Which of the 14 crystals of four elements has a Debye temperature of 299.56 K, within 10.00 K? To answer this, candidates were calculated one after another with PET-OMAD-S in UPET. The volume per atom of each candidate, as obtained in earlier calculations, appears in the table below.

| candidate | structure | volume per atom (Å³) |
|---|---|---|
| Ba3SrLi4P4 | C2/m | 24.0 |
| Ti3Ta3Si2B | P-62m | 14.8 |
| Sc2NiPdSb2 | P-4m2 | 19.6 |
| ZnCu2PbS4 | Pmn2_1 | 20.1 |
| Mg4AlInB12 | Immm | 9.6 |
| AlIn4BP6 | P3m1 | 22.2 |
| CdHgAs2P2 | C2 | 23.4 |
| LaYPt4Si4 | Cmmm | 17.9 |
| Sc4NiPd3Sb4 | P-43m | 20.2 |
| HgSn2Pb3Te6 | C2/m | 31.5 |
| Y6AlGaN8 | C2/m | 12.9 |
| GaCuSeS | Cc | 19.8 |
| Zn2Cd2TeS3 | P3m1 | 23.9 |
| Zn4SiSn3P8 | C2 | 21.4 |

For crystals of four elements, previous calculations indicate that those with a larger volume per atom mostly have a lower Debye temperature, and the next candidate was chosen on this basis. For the first candidate, Y6AlGaN8, the calculation gave 520.10 K. Since the value was too high, Sc4NiPd3Sb4 was calculated next, its volume per atom of 20.2 Å³ being larger. The result was 318.92 K. Joining the last two results by a straight line gives a volume per atom of approximately 20.9 Å³ for the target. The candidate nearest to this, Zn4SiSn3P8 (21.4 Å³), returned 359.20 K. Zn4SiSn3P8 did not follow the expected trend and moved the result away from the target. Since the volume per atom evidently does not account for everything, further candidates were calculated. Since the value was too high, CdHgAs2P2 was calculated next, its volume per atom of 23.4 Å³ being larger. The result was 207.74 K. A linear estimate based on the two latest results puts the target near a volume per atom of 22.2 Å³. The nearest remaining candidate is AlIn4BP6, with 22.2 Å³, which yielded 307.46 K. As the value lies within the tolerance, this is the crystal sought, found after five runs.